**Finding the biaxial strain in the (001) plane at which Cu2AgAu3Sn2 (Pm) reaches a target strain normal to the plane**

The question: at which biaxial strain in the (001) plane does the strain normal to the plane of Cu2AgAu3Sn2 (Pm) reach 2.597 %, within 0.500 %? We answer it with PBE calculations in VASP. The available settings are -3, -1.5, +1.5 and +3 %. No other values can be run.

The search begins at -3 %, where the value is 5.004 %. The current result is too high. We know that a crystal that is stretched in a plane usually gets thinner across it. So we move to +1.5 %. The result there is -2.376 %.

The linear estimate from the last two runs is about -1.5 %. We take -1.5 %, the closest available setting. The result is 2.423 %. That is close enough to 2.597 %. We stop here.